This part concerns KLaSn2O6 (I-42m). Using r2SCAN+rVV10 calculations in VASP 6.6.1, I search for the biaxial strain in the (001) plane at which its band gap is 2.712 eV, give or take 0.030 eV. I did not relax the structures in this step. They come from an earlier relaxation with r2SCAN. I can only run calculations at the following settings: -2, -1, 0, +1 and +2 %.

I started at 0 %, which gives 2.411 eV. The value is too low so far. With only one point the direction is unknown, so next I calculated at -1 % and got 2.560 eV. From a straight line through the two most recent points, the target should be near -2.0 %. Running at -2 %, the closest available setting, gives 2.705 eV. With that, the target of 2.712 eV is met within the tolerance, after three runs in total.